# Selecting one of the crystals that contain germanium by density

The aim is to find which of 15 crystals that contain germanium has a density of 2.945 g/cm³, to within 0.300 g/cm³. The density is calculated for one candidate at a time with PBEsol in VASP 6.6.1.

The table below lists the known mean atomic mass of each candidate.

```
candidate    structure  mean atomic mass (u)
MgAg2GeTe4         I-4                   103
PdPt2RuGe4          Pm                   111
NiIrSiGe          P4mm                    88
Co6Pd2Si7Ge         Pm                    52
Cu2HgGeTe4        Ama2                   114
Si3GeSn2As8         Pm                    71
Si3GeSn2N8          Pm                    36
V3Ge          P6_3/mmc                    56
Ca4GeBr4         P-43m                    61
Au2GeTe3          Imm2                   142
TiSi2GeO8         P3m1                    25
Zn4GeBr4         P-43m                    73
SiGe4Sn           P3m1                    73
SiGeO4          P222_1                    27
HfW2GeO10         Pmm2                    56
```

Previous results show a tendency, within crystals that contain germanium, for a higher mean atomic mass to go with a higher density. This informs the order in which candidates are examined.

A first calculation, for HfW2GeO10, returns 7.371 g/cm³. The result lies above the target. The next choice, SiGeO4, has a lower mean atomic mass of 27 u and gives 2.944 g/cm³. This meets the target of 2.945 g/cm³ to within tolerance, and the search among the crystals ends.